Among 10 crystals that contain iron, a crystal with a volume per atom of 11.218 Å³ within 0.080 Å³ is sought. The volume per atom is calculated for one candidate at a time, with PBE in Quantum ESPRESSO.

Each candidate is listed below with its known mean atomic mass.

```
candidate,structure,mean atomic mass (u)
Sc2FeSe4,spinel,65.9
Mn2FeSnC,P4/mmm,59.3
MnFeCo6,P4/mmm,58.0
AlFeBi2O6,R3,59.7
FeCo2Ni,P4/mmm,58.1
FeNi,CsCl type,57.3
Ga2Fe3Co3C,P4mm,55.1
CdFe2O4,spinel,41.2
CaFe2PbO6,P4/mmm,45.5
NbFePb2O6,P4/mmm,65.9
```

The choice is guided by earlier results for crystals that contain iron, in which a higher mean atomic mass mostly came with a larger volume per atom.

A value of 11.730 Å³ is calculated for the first candidate, Mn2FeSnC. As the last value lies above the target, MnFeCo6, with a lower mean atomic mass of 58.0 u, follows. It yields 11.198 Å³. This crystal is therefore the one sought, and the search ends after two runs.